**A target formation energy among crystals of space group R3m that contain boron**

The task is to find, among 13 crystals of space group R3m that contain boron, a crystal with a formation energy of 0.15 eV/atom, to within 0.03 eV/atom, calculating one candidate at a time with PBE in VASP 6.6.1. To guide the choice, this is the mean atomic mass of every candidate, already known:

| candidate | mean atomic mass (u) |
|---|---|
| NbGe2B | 62 |
| GaB3Sb2P2 | 51 |
| B4P3N | 19 |
| In4B3P7 | 51 |
| Al2GaB2N5 | 22 |
| In6BAs7 | 87 |
| In5B2Sb7 | 103 |
| InB3P4 | 34 |
| B5P4N | 19 |
| GaBSb2 | 81 |
| Mn22CrB3C3 | 46 |
| AlBSb2 | 70 |
| Al2In2BN5 | 36 |

Earlier results for crystals of space group R3m that contain boron show that a higher mean atomic mass mostly goes with a higher formation energy, and we use that to pick the next candidate.

Our first pick is Al2In2BN5. It comes out at -0.37 eV/atom. Since that is too low, GaBSb2, with a higher mean atomic mass of 81 u, is next. Result: 0.28 eV/atom. A straight line through the last two results puts the target at a mean atomic mass of about 72 u. Among the candidates left, AlBSb2 comes nearest with 70 u, and it gives 0.31 eV/atom. For AlBSb2 the rule of thumb fails, and the result drifts away from the target. So the mean atomic mass isn't everything, and we carry on. We're above the target, so we pick GaB3Sb2P2, whose mean atomic mass of 51 u is lower. That gives 0.10 eV/atom. We're below the target, so we pick NbGe2B, whose mean atomic mass of 62 u is higher. That gives 0.15 eV/atom. So the search stops here, since this crystal is the one we were after, found after five runs.